For SiO2 (P3_121), the static permittivity depends on the share of Si replaced by Ti. This search finds the share of Si replaced by Ti that gives a static permittivity of 6.57, within 0.20. The calculations are done with PBEsol in VASP 6.6.1. Calculations are restricted to the settings 0, 33.3, 66.7 and 100 %.

The search starts at 0 %. The result is 4.64. An extreme setting was used first. Its result is too low. This leaves the settings on one side only. The workflow selects 33.3 % from them and obtains 5.56.

The linear estimate through the two latest points is 70 %. Rounded to an available setting, this is 66.7 %. The calculation there gives 6.69. The result matches the target of 6.57 within the tolerance. No further runs are needed.